Suppose we need the band gap of MgZnAl4O8 (F-43m) to be 4.58 eV, to within 0.02 eV. At which biaxial strain in the (001) plane does that happen? Calculations with vdW-DF2 in SIESTA 5.4.2 can tell us. These calculations start from structures that had already been relaxed with PBE. In this tutorial, the only settings we can run are 0, +1.2, +2.4 and +3.6 %.

To begin, a run at 0 % yields 4.62 eV.

At this point the search has one direction open: the first run used an end setting and its value was too high. So +1.2 % is next, and it gives 4.51 eV.

Since 0 % and +1.2 % are neighbouring settings and their results lie on opposite sides of 4.58 eV, there is nothing in between to try, and neither result is within the tolerance. The best we can report is 0 %, with 4.62 eV. Linear interpolation between the two gives about +0.4 % as the point where the target would be reached.